Finding the pressure that gives HfB2 (P6/mmm) a chosen Debye temperature

The aim here is to find the pressure at which the Debye temperature of HfB2 (P6/mmm) reaches 753 K, to within 1 K. This was done with calculations using PBEsol in Quantum ESPRESSO 7.5. Because the available runs cover just 0, 2.5, 5 and 10 GPa, the question can only be answered to the resolution of these settings.

The search began with a run at 0 GPa, giving 724 K. The first run used the setting at one end of the available range, and the value it gave was too low. This meant that only the settings on one side of it were left to try, so the next run used 5 GPa, which gave 739 K. A straight line through the last two runs reaches the target at about 9.7 GPa. The nearest available setting is 10 GPa, which gives 753 K. The result is within the tolerance of the target, so the search finished after three runs.